Which strain along [001] under uniaxial stress gives Mg3SnTe2Se2 (Pmmm) the mean nearest-neighbour distance I wanted

I wanted to find the strain along [001] under uniaxial stress at which Mg3SnTe2Se2 (Pmmm) has a mean nearest-neighbour distance of 2.8692 Å, give or take 0.0008 Å, and used PET-OMAD-S in UPET to get there. My runs are limited to 0, +0.75, +1.5 and +2.25 %, with nothing in between.

My first run was at 0 %, which gives 2.8576 Å. The result so far is too low, and stretching a crystal usually moves its atoms apart. That points to +0.75 %, and the run there gave 2.8632 Å. Linearly, the last two runs point to about +1.55 %. I used +1.5 %, the nearest available setting, which comes out at 2.8668 Å. From a linear estimate on the last two runs, the target should be at about +2.00 %. I went with +2.25 %, the nearest option, and it gives 2.8710 Å. The target of 2.8692 Å lies between the results for +1.5 % and +2.25 %, which are neighbouring settings, but neither result is within the tolerance. The closer one is +2.25 %, with 2.8710 Å. A straight line between the two results reaches the target at about +1.93 %.

I've put every run from above into the table below, in chronological order.

```
strain (%)  mean nearest-neighbour distance (Å)
0                                        2.8576
0.75                                     2.8632
1.5                                      2.8668
2.25                                     2.8710
```